For SiO2 (P6_322), the aim is a density of 2.05 g/cm³, within 0.01 g/cm³. The question is what biaxial strain in the (10-10) plane gets there, and PBE calculations in the unnamed plane-wave code answer it. Here the choice is restricted: a run can be set up at -1.2, 0, +1.2 and +2.4 %, but nowhere else.

Starting at −1.2 %, the calculation gives 2.10 g/cm³. The result so far is too high, and physics points the way: stretching a crystal usually lowers its density. Moving accordingly to 0 % gives 2.05 g/cm³. Close enough: the search is complete.